### Finding the biaxial strain in the (001) plane that gives AlGa5As6 (C222) a target density

Goal: the biaxial strain in the (001) plane at which AlGa5As6 (C222) has a density of 4.929 g/cm³, within 0.010 g/cm³. Calculations with GFN1-xTB in tblite. Choice of setting is restricted to -2, -1, 0, +1 and +2 %.

The first setting, 0 %, gives 4.828 g/cm³. Value too low. Because stretching a crystal usually lowers its density, the search moves to -1 %. Result: 4.880 g/cm³. The last two points, joined by a straight line, give about -1.9 %. Closest available is -2 %, giving 4.931 g/cm³. This lies within tolerance. No further runs are needed.